### Crystals of three elements screened for a target mean nearest-neighbour distance

There are 9 crystals of three elements to choose from. We look for one with a mean nearest-neighbour distance of 2.22 Å, within 0.04 Å. The mean nearest-neighbour distance is calculated with r2SCAN in VASP 6.6.1, one candidate at a time. Each candidate comes with a known mean atomic mass. Here are the values.

```
candidate  structure  mean atomic mass (u)
MgCd2Te3        P3m1                   105
In2AsN         P-4m2                    80
LiInSe2        P-4m2                    70
LaSeF       P6_3/mmc                    79
Li2CO3      P6_3/mmc                    12
In2SnTe        I-42d                   119
GeNi2O4       spinel                    36
Hg4TeS3        P-4m2                   128
BaPd4O8         R-3m                    53
```

We know something about crystals of three elements from earlier results. Their mean atomic mass and mean nearest-neighbour distance mostly rise together. So a candidate with a higher mean atomic mass likely has a larger mean nearest-neighbour distance.

LaSeF is calculated first. Its mean nearest-neighbour distance is 2.69 Å.

Too high. We move to a lower mean atomic mass and choose GeNi2O4 (36 u). The result is 1.86 Å.

A straight line through the last two results puts the target at a mean atomic mass of about 55 u. Of the remaining candidates, BaPd4O8 comes nearest, with 53 u. It gives 2.10 Å.

The last two results give a linear estimate. The target should lie at a mean atomic mass of about 62 u. Among those left, LiInSe2 is closest at 70 u. It yields 2.55 Å.

Look at the range of mean atomic mass that the search points to. It runs from 53 u to 70 u. This range follows from the results so far and from the rule that guided the search. None of the remaining candidates lies in it. Of all crystals tried in the four runs, BaPd4O8 came nearest, at 2.10 Å. So the search ends without finding the wanted crystal.